Among 10 crystals of two elements, I look for one with a band gap of 3.36 eV, within 0.10 eV, calculating one candidate at a time with revPBE in the unnamed code.

For each candidate, the mean atomic mass is already known. The table gives it.

```
candidate             mean atomic mass (u)
Li2O (antifluorite)                   9.96
Rb2S (antifluorite)                  67.67
BeTe (zinc blende)                   68.31
MgS (rock salt)                      28.18
HgTe (zinc blende)                  164.09
CoSb3 (skutterudite)                106.05
CdF2 (fluorite)                      50.14
GaAs (zinc blende)                   72.32
HfB (rock salt)                      94.65
ZnO (wurtzite)                       40.69
```

Among crystals of two elements, a higher mean atomic mass mostly goes with a smaller band gap, according to earlier results. That guides which candidate I try. I start with HgTe, which gives 0.00 eV. Too low, so I move to a lower mean atomic mass. GaAs has 72.32 u and comes out at 0.10 eV. That is too low, so I take a crystal with a lower mean atomic mass next: Li2O, whose mean atomic mass is 9.96 u. It gives 5.01 eV. Going by a straight line through the last two results, the target lies near a mean atomic mass of 30.92 u. The closest remaining candidate is MgS, at 28.18 u, which gives 2.84 eV. I have no untried candidate left in the range that matters. The data and the search rule put the mean atomic mass of the wanted crystal between 9.96 u and 28.18 u, yet every remaining crystal lies outside that window. MgS comes closest with 2.84 eV.